The volume per atom of ZrSiGe2O8 (C2) should come to 18.00 Å³, within 0.10 Å³. I searched for the biaxial strain in the (001) plane that does this, using PBEsol in VASP. We can only run it at -3, -1.5, 0, +1.5 and +3 %.

The first run, at 0 %, gave 16.92 Å³. We are too low at this point. It is known that stretching a crystal usually gives it more volume. That points to +3 %, which gives 18.02 Å³. This lies within the tolerance of the target. The search took two runs. Interpolating between runs, exactly 18.00 Å³ would be reached at about +2.95 %.